We look for the biaxial strain in the (100) plane that brings the density of BaSrRu2O6 (P4/mmm) to 6.708 g/cm³ within 0.004 g/cm³, calculating with MACE-MPA-0 in MACE 0.3.16. The possible settings for a run are limited to -1.5, -1, -0.5 and 0 %, so the answer has to be found among these values.

We begin at 0 %, which yields 6.679 g/cm³. Because stretching a crystal usually lowers its density, a result that is too low tells us which side to search next. The protocol takes −1 % and obtains 6.733 g/cm³. The last two runs, joined by a straight line, point to roughly −0.54 %. The closest setting that can be used is −0.5 %, and it yields 6.707 g/cm³. The result lies close enough to the target of 6.708 g/cm³, and the search stops after three runs.